Among 10 crystals of space group Cmcm, I looked for one with an effective electron mass of 0.483 mₑ, within 0.020 mₑ, calculating the effective electron mass with r2SCAN+rVV10 in VASP for one candidate at a time.

From earlier calculations, the band gap of every candidate is already known. The values are as follows.

| candidate | band gap (eV) |
|---|---|
| Ge3SO6 | 3.193 |
| Pb3TeO6 | 1.393 |
| PbS | 1.338 |
| GaB2N3 | 2.888 |
| Sn3SO6 | 2.742 |
| Pb3SeO6 | 2.395 |
| PbTe | 0.867 |
| GaIn2N3 | 0.515 |
| MgS | 3.404 |
| B3PN2 | 1.079 |

For crystals of space group Cmcm, earlier results indicate that the effective electron mass is mostly larger where the band gap is larger. The choice of candidates followed this.

Starting with GaIn2N3, I obtained an effective electron mass of 0.080 mₑ. The result being too low, the next candidate was PbS, which has a larger band gap (1.338 eV). It gave 0.244 mₑ. Joining the last two results by a straight line suggests a band gap of about 2.537 eV. I took Pb3SeO6 (2.395 eV), the nearest of those left, and obtained 0.572 mₑ. That is too high, so I took a crystal with a smaller band gap next: Pb3TeO6, with a band gap of 1.393 eV. It gave 0.540 mₑ. I regret that the search ended without finding a crystal that meets the requirement. By the rule that guided it and by the results obtained, the band gap of the wanted crystal should fall between 1.338 eV and 1.393 eV. No untried candidate lies in that interval. Of all the crystals computed, Pb3TeO6 came closest, with 0.540 mₑ.